Aim: find among 9 crystals that contain hafnium one whose effective hole mass is 0.57 mₑ, within 0.05 mₑ. Candidates are run one by one with SCAN in VASP. Before these calculations, all structures were relaxed with PBE.

Values of minimum direct gap already calculated for the candidates:

```
candidate	structure	minimum direct gap (eV)
Hf4SN4O	Cm	3.532
Ca2ZrHfO6	R3m	4.214
Zr2HfSi3C6	P31m	1.181
ZrHfS4	Pc	1.343
HfSi2GeO8	P2/m	2.410
HfTiPb2O6	P4mm	3.197
Hf3TiO8	Pmm2	3.112
HfTi2Si3C6	P31m	1.391
HfSiO4	I4_1md	3.735
```

Earlier results for crystals that contain hafnium show that those with a larger minimum direct gap mostly have a larger effective hole mass, which guides the choice here.

We begin with HfTi2Si3C6. Its effective hole mass is calculated as 1.25 mₑ. As the result is above the target, the next candidate should have a smaller minimum direct gap. Zr2HfSi3C6, at 1.181 eV, comes out at 0.43 mₑ. The last two results, joined by a straight line, point to a minimum direct gap of about 1.217 eV. Running ZrHfS4 (1.343 eV), the nearest remaining, gives 0.52 mₑ. This is the crystal we were looking for, so the search stops here.